Among 11 crystals of space group P-4, we look for one with a volume per atom of 15.163 Å³ within 0.500 Å³, calculating the volume per atom with r2SCAN in VASP for one candidate at a time.

We start from the known mean atomic mass of the candidates, listed below.

```
candidate  mean atomic mass (u)
Si3GeO8                    23.7
AlCuTeS                    62.5
CuBSeS                     46.3
GaCuSeS                    61.1
Ti3Si5C8                   23.8
Hf3Si5C8                   48.2
ZnSnSbAs                   95.2
Zr3Si5C8                   31.9
Ta3Si5C8                   48.7
AlCuSeS                    50.4
ZnSnAsP                    72.5
```

For crystals of space group P-4, earlier results link a higher mean atomic mass to a mostly larger volume per atom, and the search relies on this link.

We begin with Zr3Si5C8, which gives 12.435 Å³. Since the result is too low, the next candidate has a higher mean atomic mass. We choose CuBSeS (46.3 u) and obtain 15.438 Å³. This crystal meets the target of 15.163 Å³, and the search stops.